The task: find the pressure at which CoNi6Pd (R-3m) has a density of 9.5 g/cm³, give or take 0.1 g/cm³. Calculations with EAM, run in LAMMPS, will answer it. For this question, the allowed settings are 0, 5, 10 and 20 GPa. A run at any other setting is not possible.

The first calculation, at 0 GPa, gives 9.2 g/cm³. So far the value is too low. Since pressure raises the density, the next setting should lie on the side this points to, so we try 5 GPa. It gives 9.5 g/cm³. At 5 GPa the result of 9.5 g/cm³ meets the target, and the search ends after two runs.